# Finding the isotropic strain for a target volume per atom in HfN (rock salt)

At which isotropic strain does the volume per atom of HfN (rock salt) come to 12.3 Å³? The answer is found by calculations with PBEsol in the unnamed code. A deviation of up to 0.1 Å³ is accepted. The available settings are limited to -3.79, 0, +1.35 and +2.68 %.

Run one uses -3.79 %. It yields 10.2 Å³.

The value so far is too low. Since a stretched lattice has more volume per atom, the next setting is taken from the side this points to. That setting is +1.35 %. It gives 11.9 Å³.

The linear estimate through the two latest points is +2.6 %. Rounded to an available setting, this is +2.68 %. The calculation there gives 12.3 Å³.

The target of 12.3 Å³ is reached within the tolerance. The search stops after three runs.